For ScAlIn2O6 (R3), the goal is a volume per atom of 11.27 Å³, with a tolerance of 0.01 Å³. The setting to vary is the strain along [1-100] under uniaxial stress, and each run is a PBEsol calculation in VASP. The available runs cover 0, +1, +2 and +3 % and nothing in between.

Starting from +3 %, the calculation gives 11.35 Å³. It is known that stretching a crystal usually gives it more volume. With the current value too high, the search moves to +1 % and obtains 11.27 Å³. The value meets the target of 11.27 Å³ within the tolerance. The search is complete after two runs.